**Tuning the pressure of Tl (Pm-3m) by volume per atom**

This section determines, by PBE calculations in the unnamed code, the volume per atom that brings the pressure of Tl (Pm-3m) to 2.4 GPa within 0.3 GPa. Runs can be performed at 30.168, 31.54, 32.911, 34.282, 34.36, 35.654, 37.025 and 38.396 Å³, and at no other setting.

A first calculation at 34.36 Å³ returns 0.0 GPa. It is known that a smaller volume means a higher pressure. With the present value too low, the next run uses 31.54 Å³ and gives 2.4 GPa. With this result the target of 2.4 GPa is reached within the tolerance, and the search stops.